**The minimum direct gap of crystals that contain silicon: picking a crystal that meets a target**

Here is a search problem. Which of these 16 crystals that contain silicon has a minimum direct gap of 5.615 eV to within 0.200 eV? We answer it with GPAW at the LDA level, one candidate after another. A relaxation with PBEsol provided the crystal structures for these calculations. For every candidate the mean atomic mass is already known. Here it is:

```
candidate	mean atomic mass (u)
SiTeO4 (Cmmm)	36.61
Si3GeO8 (P-4)	23.74
LiSiBSe4 (I-4)	51.67
SiGeO4 (I-4)	27.45
SiGeO4 (P2_1)	27.45
Si5Ge (P2/m)	35.51
Si3Sn (R3)	50.74
Li2SiO3 (Cmc2_1)	14.99
SiO2 (P6_222)	20.03
SiO2 (Cmce)	20.03
HfSiO4 (P2)	45.10
Si5Ge (I-4m2)	35.51
SiO2 (Ima2)	20.03
SiGe5N8 (Pm)	35.95
Hf2SiGeO8 (Cmm2)	48.81
Zn4SiGeO8 (P3m1)	35.02
```

This trend holds for crystals that contain silicon in earlier results: a higher mean atomic mass mostly comes with a smaller minimum direct gap. It helps us decide which candidate to try.

The first candidate is Hf2SiGeO8. Its minimum direct gap comes out as 2.609 eV.

Since the result is too low, SiGeO4 (I-4) comes next. Its mean atomic mass of 27.45 u is lower. The calculation gives 4.719 eV.

This is too low, so a crystal with a lower mean atomic mass is chosen next: Si3GeO8, with a mean atomic mass of 23.74 u. It gives 5.056 eV.

Being below the target, the result points to a lower mean atomic mass. For SiO2 (P6_222) (mean atomic mass 20.03 u), the calculation gave 5.587 eV.

This crystal meets the target, and we have found it after four runs.